The aim here is to find the biaxial strain in the (001) plane at which the band gap of CsInCl4 (P4_2/nmc) reaches 5.16 eV, to within 0.01 eV. This was done with calculations using HSE06@PBE in GPAW. Before these calculations, the structures were relaxed using a different method, PBEsol. Because the available runs cover just -2.25, -1.5, -0.75 and 0 %, the question can only be answered to the resolution of these settings.

I started at -2.25 %, which gives 5.12 eV. The first run used the setting at one end of the available range, and the value it gave was too low. This meant that only the settings on one side of it were left to try, so the next run used -1.5 %, which gave 5.17 eV. This is within the tolerance, so the search ended here. Interpolation between the runs places exactly 5.16 eV at about -1.650 %.